Calculations with r2SCAN in the unnamed code serve to determine the biaxial strain in the (001) plane at which CoPtIrRuSi8 (Pmm2) reaches a volume per atom of 14.87 Å³, within 0.02 Å³. The accessible settings are limited to -2.4, -1.2, 0, +1.2 and +2.4 %, and no intermediate values can be run.

A first run at +1.2 % yields 14.67 Å³.

It is known that stretching a crystal usually gives it more volume. With the current value too low, the search moves to +2.4 %, and the run returns 14.86 Å³. The search is complete, since this value is within the tolerance.